Candidate by candidate, MACE-MPA-0 calculations in MACE test 10 films that contain strontium for a surface energy within 0.02 J/m² of 0.84 J/m². The table below shows the mean nearest-neighbour distance of every candidate, taken from earlier calculations.

| candidate | crystal structure | film | mean nearest-neighbour distance (Å) |
|---|---|---|---|
| SrCa2BiP(110) | P4/mmm | 9.2 Å | 2.9071 |
| Sr2Au2AsP(11-20) | P-6m2 | 11.0 Å | 2.7310 |
| Sr2HfSnO6(100) | I4/m | 5.7 Å | 2.1008 |
| SrFePdGe2(100) | I-4m2 | 8.5 Å | 2.5809 |
| SrZn2SbAs(11-20) | P3m1 | 4.3 Å | 2.6799 |
| Sr2CuO4(001) | I4/mmm | 6.2 Å | 2.1414 |
| SrBiBrO2(100) | Cmcm | 11.7 Å | 2.4350 |
| SrCu2O3(100) | Cmmm | 5.9 Å | 2.0068 |
| SrSnP(100) | P4/nmm | 6.5 Å | 2.6440 |
| BaSrHf2O6(100) | I-42m | 8.7 Å | 2.1453 |

Among films that contain strontium, a larger mean nearest-neighbour distance mostly goes with a lower surface energy, according to earlier results. The search uses this to pick its next candidate. The search starts with Sr2HfSnO6(100). Its surface energy is 1.03 J/m². To bring the value down, we try SrBiBrO2(100), with a mean nearest-neighbour distance of 2.4350 Å, which is larger. It returns 0.85 J/m². This is the crystal the search is after, found after two runs.